Goal: find among 10 crystals of three elements one with a net spin moment per atom of 0.364 μB within 0.060 μB. Candidates are calculated one after another using LAK in VASP 6.6.1. The crystal structures were relaxed beforehand with PBE. Known densities of states near the Fermi level from earlier calculations, listed by candidate:

```
candidate          DOS within 0.2 eV of the Fermi level (states/eV per atom)
BaCrSb2 (I4/mmm)                                                        0.64
Co3Ir2Ru (P3m1)                                                         0.88
NiAg2O2 (R-3m)                                                          0.40
Sr2RuO4 (I4/mmm)                                                        0.18
CoNi2Pt (Pmmm)                                                          0.76
AlCoRu (I4mm)                                                           0.60
GaNi2Ru (Heusler)                                                       0.67
MnFe2Ge (Heusler)                                                       1.03
NbVO4 (Cmmm)                                                            0.36
Mn2AlBi (Pmn2_1)                                                        0.53
```

Earlier results for crystals of three elements show a trend. Those with a higher density of states near the Fermi level mostly have a larger net spin moment per atom. This guides the choice of the next candidate. The first candidate is AlCoRu. Its net spin moment per atom comes out as 0.922 μB. That is too high. Next comes a crystal with a lower density of states near the Fermi level: NbVO4, at 0.36 states/eV per atom. It gives 0.334 μB. This crystal fits. The search is complete after two runs.